The task is to find, among 12 crystals of space group P-1, a crystal whose band gap is 1.882 eV within 0.100 eV. I run PBEsol in VASP for one candidate after another.

The mean atomic mass is known for all candidates. The table below shows it.

\begin{tabular}{lr}
\hline
candidate & mean atomic mass (u) \\
\hline
TiSiSn2O8 & 37 \\
Zn2Al3 & 42 \\
HfSi2GeO8 & 36 \\
TiSi2GeO8 & 25 \\
ZrSi2GeO8 & 29 \\
NbMo3 & 95 \\
Ca2MgAs2H4O10 & 22 \\
HfTiTaRuO8 & 53 \\
NbBiO4 & 61 \\
Al2PO5 & 21 \\
La4ScIn3O12 & 57 \\
Hf2N2O & 80 \\
\hline
\end{tabular}

Earlier results for crystals of space group P-1 show that those with a higher mean atomic mass mostly have a smaller band gap. I use this to choose the next candidate.

1. My first calculation is for Al2PO5, which gives 3.496 eV.
2. Too high. The next candidate should have a higher mean atomic mass, so I pick HfTiTaRuO8 (53 u), which gives 0.000 eV.
3. By a straight line through the two latest results, the target should lie at a mean atomic mass near 36 u. The remaining crystal closest to this is HfSi2GeO8 (36 u). Its result is 2.716 eV.
4. A straight line through the last two results puts the target at a mean atomic mass of about 41 u. Of the candidates left, Zn2Al3 comes nearest (42 u), and it gives 0.000 eV.
5. The last two results, joined by a straight line, point to a mean atomic mass of about 38 u. I pick TiSiSn2O8, the nearest remaining candidate with 37 u, which gives 1.835 eV.

The result for TiSiSn2O8 is 1.835 eV, which meets the target. I stop here after five runs.